The aim was to find the pressure at which the lattice parameter c of Zn2CdHgS4 (Cm) reached 6.84 Å, within 0.01 Å. Calculations with Stillinger-Weber in LAMMPS 22 Jul 2025 were used. Runs were possible only at 0, 1.5, 3 and 6 GPa.

Run 1 was made at 6 GPa and gave 6.76 Å. The value so far was too low. Since pressure usually shortens the lattice parameters, the next run used 3 GPa, which gave 6.84 Å. That met the target of 6.84 Å within the tolerance, which closed the search.